## Adjusting the strain along [11-20] under uniaxial stress to set the mean nearest-neighbour distance of Hg6TeSeS4 (P3m1)

The target is a mean nearest-neighbour distance of 2.5708 Å for Hg6TeSeS4 (P3m1), with a tolerance of 0.0004 Å. We vary the strain along [11-20] under uniaxial stress and calculate each setting with PBEsol in VASP 6.6.1. For this question the available settings are -3, -2, -1 and 0 %. Intermediate values cannot be run.

A first run at −1 % yields 2.5763 Å. The result so far is too high, and stretching a crystal usually moves its atoms apart. On that basis the search continues with −3 %, which returns 2.5709 Å. That is close enough to the target of 2.5708 Å, and the search stops after two runs.